Calculations with the unnamed plane-wave code at the r2SCAN level were used to find the strain along [0001] under uniaxial stress for which the maximum zone-centre phonon frequency without LO shift of WSiGe (P3_212) lies within 2.0 cm⁻¹ of 373.0 cm⁻¹. I could run the calculations only at the following settings: -1.5, -0.75, 0, +0.75 and +1.5 %.

At 0 %, the first calculation yielded 361.2 cm⁻¹. Too low a value and no indication of direction led to a second run, at +0.75 %, which yielded 352.8 cm⁻¹.

A linear estimate from the last two results puts the target near -1.05 %. I used the closest available setting, -0.75 %, which gave 369.8 cm⁻¹. That step moved toward the target without reaching it. The next run, further on at -1.5 %, gave 378.6 cm⁻¹. This search found no suitable setting. For the neighbouring settings -1.5 % and -0.75 %, the results lie on either side of 373.0 cm⁻¹, each outside the tolerance. I take -0.75 %, at 369.8 cm⁻¹, as the closest, and linear interpolation suggests about -1.02 %.